**Candidates from point defects in crystals that contain niobium for a required defect formation energy**

Candidates: 10 point defects in crystals that contain niobium. Wanted: a defect formation energy of 3.133 eV, allowing 0.100 eV. Each is calculated in turn with PET-OMat-S in UPET.

The candidates and their maximum shifts of a host atom, known from earlier runs:

| candidate | crystal structure | defect | max. shift of a host atom (Å) |
|---|---|---|---|
| Ti3NbSi4 | Pmmm | Ti vacancy (site 3 of 3), −1.2% biaxial strain in the (001) plane, cell of 31 atoms | 0.19 |
| Ti2Ta2NbVC6 | Amm2 | C vacancy (site 2 of 6), cell of 23 atoms | 0.14 |
| TiNbCo4 | F-43m | Nb-on-Ti antisite, cell of 24 atoms | 0.03 |
| NbRe3Te4S4 | R3m | S-on-Re antisite, cell of 24 atoms | 0.22 |
| NbSiC2 | P3m1 | Si vacancy (site 2 of 2), cell of 31 atoms | 0.32 |
| Li2NbSbO6 | R-3 | Nb-on-Sb antisite, cell of 40 atoms | 0.02 |
| Hf3TiNbC5 | R3m | C vacancy (site 4 of 5), cell of 29 atoms | 0.10 |
| Zr3NbN4 | I4/mmm | Zr vacancy (site 3 of 3), cell of 31 atoms | 0.12 |
| TaNbVN3 | P3m1 | Ta-on-V antisite, cell of 24 atoms | 0.04 |
| ZrTiNbN3 | I4mm | Nb-on-Zr antisite, cell of 30 atoms | 0.06 |

Earlier results for point defects in crystals that contain niobium show that those with a larger maximum shift of a host atom mostly have a higher defect formation energy. Used this to choose the next candidate. For the Nb-on-Sb antisite in Li2NbSbO6, taken first, the calculated defect formation energy is -3.941 eV. The value is too low, so the next pick has a larger maximum shift of a host atom. The Si vacancy in NbSiC2, with 0.32 Å, gives 5.402 eV. From a linear estimate the target should lie at a maximum shift of a host atom of about 0.25 Å. The nearest candidate still untried is the S-on-Re antisite in NbRe3Te4S4, at 0.22 Å, which gives 3.092 eV. This is the crystal sought (target 3.133 eV). Search stopped after three runs.